**Screening of crystals of space group P4/mmm for density**

Which of 10 crystals of space group P4/mmm has a density of 9.056 g/cm³, within 0.400 g/cm³? The density is calculated for one candidate at a time with r2SCAN in the unnamed plane-wave code.

The candidates, with their known mean atomic mass:

<table>
<tr><th>candidate</th><th>mean atomic mass (u)</th></tr>
<tr><td>YAlN2</td><td>36.0</td></tr>
<tr><td>ZnCd3Pb2Se6</td><td>107.6</td></tr>
<tr><td>Ta2AlRu3</td><td>115.3</td></tr>
<tr><td>Ba2ZrNbO6</td><td>55.5</td></tr>
<tr><td>TiAgIr2</td><td>135.0</td></tr>
<tr><td>Sc2InCo</td><td>65.9</td></tr>
<tr><td>CaCuS2</td><td>41.9</td></tr>
<tr><td>GaInAg2</td><td>100.1</td></tr>
<tr><td>Cs2ICl</td><td>107.0</td></tr>
<tr><td>LiMg</td><td>15.6</td></tr>
</table>

For crystals of space group P4/mmm, earlier results indicate that the density mostly rises with the mean atomic mass: a higher mean atomic mass usually means a higher density. This informs the selection.

The first candidate, Ba2ZrNbO6, gives a density of 6.427 g/cm³. To raise the result, Sc2InCo, with a higher mean atomic mass of 65.9 u, is calculated next: 5.737 g/cm³. Against the rule of thumb, Sc2InCo lies further from the target, a sign that mean atomic mass is not all that counts. Since the value is too low, GaInAg2 follows, with its higher mean atomic mass of 100.1 u. The result is 8.841 g/cm³. This crystal meets the criterion, and the search concludes after three runs.